# Finding the biaxial strain in the (001) plane that gives Ga3Pd7 (C2/m) the mean nearest-neighbour distance we want

Our task is to find the biaxial strain in the (001) plane at which Ga3Pd7 (C2/m) has a mean nearest-neighbour distance of 2.5084 Å, within 0.0020 Å. We shall do this by running r2SCAN calculations in the unnamed code. Runs are possible at -3, -2, -1 and 0 %, and at no other settings in between or beyond these.

Starting at 0 %, we obtain 2.5380 Å. So far the value is too high. Since stretching a crystal usually moves its atoms apart, the next setting to try is -1 %, which gives 2.5248 Å.

A linear estimate from the last two runs points to about -2.2 %. The nearest setting we can use is -2 %, and it gives 2.5081 Å. This is within the tolerance, so we can stop. At -2 % we have 2.5081 Å, after three runs in total.